**Searching crystals of three elements for a target minimum direct gap**

Here the question is which of 12 crystals of three elements gives a minimum direct gap of 1.37 eV. A deviation of 0.10 eV is allowed. The minimum direct gap is calculated candidate by candidate, using r2SCAN in GPAW 26.7.0. Each candidate comes with a known mean atomic mass. The values are listed here.

| candidate | mean atomic mass (u) |
|---|---|
| AlInAs2 (P3m1) | 72.9 |
| SnPb4S5 (Immm) | 110.8 |
| AlGa7P8 (P3m1) | 47.7 |
| Cd8SeS7 (P2/m) | 75.2 |
| CsClO3 (Pnma) | 43.3 |
| Si2PbC3 (P6_3mc) | 49.9 |
| MgZn3O4 (Pmc2_1) | 35.6 |
| TaTlS3 (Pnma) | 96.3 |
| Mg3Al2S6 (R3) | 29.0 |
| Sc2GeTe4 (I-4m2) | 96.1 |
| Ge3SnO8 (P2/m) | 38.7 |
| Zn2CdO3 (I-4m2) | 48.5 |

The choice is guided by earlier results. In crystals of three elements, the mean atomic mass and the minimum direct gap mostly move in opposite directions. A higher mean atomic mass points to a smaller minimum direct gap.

SnPb4S5 is calculated first. The result is 0.30 eV.

The result is below the target. A crystal with a lower mean atomic mass is needed. Sc2GeTe4 has a mean atomic mass of 96.1 u, and it gives 0.51 eV.

A linear estimate from the last two results gives a mean atomic mass of about 35.9 u. MgZn3O4 is nearest among those left. Its mean atomic mass is 35.6 u, and it gives 1.78 eV.

Use a straight line through the two latest results. It suggests a mean atomic mass of about 55.1 u. The nearest candidate left is Si2PbC3, at 49.9 u. It gives 1.33 eV.

This crystal meets the target of 1.37 eV. The search is complete.